The question here is which of 10 crystals that contain tellurium has a minimum direct gap of 3.96 eV, to within 0.09 eV. I calculated the minimum direct gap of the candidates one after another with mBJ, using VASP 6.6.1. I took the crystal structures from earlier relaxations performed with LDA.

The mean atomic mass of each candidate is already known and is listed in the table below.

| candidate | mean atomic mass (u) |
|---|---|
| In2Te3 (Cc) | 122.49 |
| SnPbTeS (R3m) | 121.39 |
| Cs2Zn3TeN2 (P6/mmm) | 77.20 |
| Li2TeO3 (Cc) | 31.58 |
| Mg3Te2Se (P3m1) | 67.85 |
| HgPbTeS (R3m) | 141.86 |
| CdHg2Te3 (C222) | 149.40 |
| Ga2Te3 (Cc) | 104.45 |
| Cd3Te2Se (P3m1) | 111.90 |
| Al2Te3 (Cc) | 87.35 |

Earlier results for crystals that contain tellurium show that those with a higher mean atomic mass mostly have a smaller minimum direct gap. I used this trend to guide the choice of candidates.

I started the search with Ga2Te3, whose minimum direct gap came out as 1.10 eV. The result lies below the target, which calls for a lower mean atomic mass. I took Li2TeO3, at 31.58 u, and its calculation gave 3.93 eV. This matches the target of 3.96 eV within the tolerance, so the search ended here after two runs.